**Searching among crystals that contain calcium for a crystal with a prescribed net spin moment per atom**

We search 10 crystals that contain calcium for a crystal with a net spin moment per atom of 0.20 μB, accepting deviations up to 0.01 μB. Each candidate is calculated separately with PBE in GPAW. The crystal structures were taken from an earlier relaxation with PBEsol. Earlier calculations provide the density of states near the Fermi level for every candidate, and these values are collected in the table below.

| candidate | structure | DOS within 0.2 eV of the Fermi level (states/eV per atom) |
|---|---|---|
| CaCoNiBi2 | I-4m2 | 0.857 |
| CaMnFeAs2 | I-4m2 | 0.646 |
| Ba2CaOsO6 | Fm-3m | 0.483 |
| Ca2FeNiO6 | P4/mmm | 0.437 |
| CaFePb2O4 | Pmmm | 0.258 |
| CaMn2Te3 | P-3m1 | 0.324 |
| CaCoNiAs2 | I-4m2 | 0.737 |
| CaCoNiSb2 | I-4m2 | 0.790 |
| SrCaRu2O6 | I-42m | 0.522 |
| CaCoNiP2 | I-4m2 | 0.694 |

The choice of candidate follows a trend seen in earlier results for crystals that contain calcium: where the density of states near the Fermi level is higher, the net spin moment per atom is mostly smaller.

As the first candidate we take CaCoNiSb2. Its net spin moment per atom comes out at 0.16 μB. Since the result lies below the target, we turn to a crystal with a lower density of states near the Fermi level, namely CaCoNiAs2 at 0.737 states/eV per atom. It gives 0.20 μB. This crystal thus meets the target within the tolerance, which concludes the search after two runs.